For GaInO3 (Cm), the question was at which strain along [010] under uniaxial stress its band gap would equal 2.67 eV, to within 0.01 eV. Runs with HSE06@PBE in GPAW 26.7.0 were made to answer it. These calculations were based on structures that had earlier been relaxed with PBEsol. Runs could be performed only at -3, -1.5, 0, +1.5 and +3 %.

The first value obtained, at 0 %, was 2.74 eV. The value lay above the target, but one run did not indicate the direction of change. A second run at -3 % gave 2.79 eV.

Drawing a straight line through the last two results placed the target near +4.2 %. The closest setting available was +3 %, and it gave 2.67 eV. The search was therefore finished, having reached 2.67 eV within the tolerance.